Determination of the thickness of a film with (11-20) faces at which NbN (WC type) reaches a specified mean nearest-neighbour distance

The aim is to determine the thickness of a film with (11-20) faces for which NbN (WC type) attains a mean nearest-neighbour distance of 2.1130 Å, within a tolerance of 0.0030 Å. The calculations are carried out in the unnamed plane-wave code with r2SCAN. Calculations are available only at the following settings: 5.8, 7.3, 8.8 and 10.2 Å.

Starting at 8.8 Å, the value obtained is 2.1549 Å. The result lies above the target. To establish the direction of the trend, a second run is performed at 7.3 Å, with the result 2.1438 Å. The direction of the last step was correct, but its size was too small. Continuing in the same direction, the run at 5.8 Å gives 2.1147 Å. The result is within the tolerance, so no further run is needed. In total, three runs were made.